Target: a density of 4.989 g/cm³ for Zn3TeSeS (P3m1), within 0.008 g/cm³. To get there, the biaxial strain in the (0001) plane is changed and each run is calculated in LAMMPS 22 Jul 2025 with Stillinger-Weber. Calculations are limited to -1.5, -0.75, 0, +0.75 and +1.5 %.

Run 1, at 0 %, yields 5.035 g/cm³. Stretching a crystal usually lowers its density. With the value too high, that points to +1.5 % as the next setting. Result: 4.951 g/cm³. The last two runs, joined by a straight line, put the target near +0.82 %. Next is +0.75 %, the nearest available, with 4.993 g/cm³. That is within the tolerance of the target, so the search stops here.